Calculations with PBE+U in VASP are used to search 9 crystals of space group P-6c2 that contain oxygen. The target is a formation energy of -2.92 eV/atom, with a tolerance of 0.03 eV/atom. One candidate is calculated at a time. The volume per atom of each candidate is known from earlier calculations. The values are listed below.

| candidate | volume per atom (Å³) |
|---|---|
| NaFeAs3O9 | 15.29 |
| NaNiAs3O9 | 14.93 |
| CsVGe3O9 | 15.84 |
| BaMnGe3O9 | 14.72 |
| SrMnGe3O9 | 14.27 |
| RbVGe3O9 | 15.42 |
| KVSi3O9 | 13.64 |
| KVGe3O9 | 15.12 |
| CsNiP3O9 | 14.66 |

Earlier results for crystals of space group P-6c2 that contain oxygen show a pattern. Those with a larger volume per atom mostly have a higher formation energy. This guides the choice of candidates.

A first calculation, for SrMnGe3O9, gives a formation energy of -2.24 eV/atom.

The value is too high. A smaller volume per atom is called for, so KVSi3O9 comes next (13.64 Å³). The result is -2.91 eV/atom.

With -2.91 eV/atom for KVSi3O9, the target is met. The search is finished after two runs.